Finding the pressure at which InP (zinc blende) has a desired width of the top valence band

To establish the pressure at which the width of the top valence band of InP (zinc blende) equaled 2.63 eV to within 0.03 eV, a series of PBE calculations was run in the unnamed code. Only the settings -1, 0, 4.5 and 15 GPa were available for the calculations.

The starting point was 4.5 GPa, with a result of 2.98 eV.

As the value lay above the target and its dependence on the setting was not yet known, a second point at 15 GPa was calculated. It gave 3.49 eV.

A linear estimate from the last two runs placed the target near −2.7 GPa. The run at −1 GPa, the closest available setting, yielded 2.62 eV.

This value fell within the tolerance, so the search was concluded after three runs.